# Finding the pressure that gives Na2S (antifluorite) a chosen minimum direct gap

The task is to find the pressure at which Na2S (antifluorite) has a minimum direct gap of 5.05 eV, within 0.04 eV, using G0W0@PBE in VASP. Relaxation of the structures was done separately, with PBEsol. Calculations are available only at 0, 2, 4 and 8 GPa.

The first result, at 0 GPa, is 4.23 eV. Too low at the end of the range: the first run leaves only one side to search. Running 4 GPa next gives 4.69 eV. By a straight line through the last two points the target lies at about 7.1 GPa. The run at 8 GPa, nearest to it, gives 5.03 eV. The result is within the tolerance, and no further run is needed.